## Which strain along [1-100] under uniaxial stress gives HfWC2 (R-3m) the transverse strain we want?

For HfWC2 (R-3m), the aim is a transverse strain of -0.573 %, within 0.060 %. The question is what strain along [1-100] under uniaxial stress gets there, and MACE-MPA-0 calculations in MACE answer it. Not every setting is open to calculation. Runs can be carried out at -2, -1, +1 and +2 % only.

A first calculation is made at -2 %. It returns 0.607 %.
The result so far is too high, and physics points the way: a crystal that is stretched in one direction usually shrinks across it. Moving accordingly to -1 % gives 0.298 %.
The last two points, joined by a straight line, suggest about +1.8 %. Taking the nearest setting, +2 %, the result is -0.570 %.
With that, the target of -0.573 % is met within the tolerance after three runs.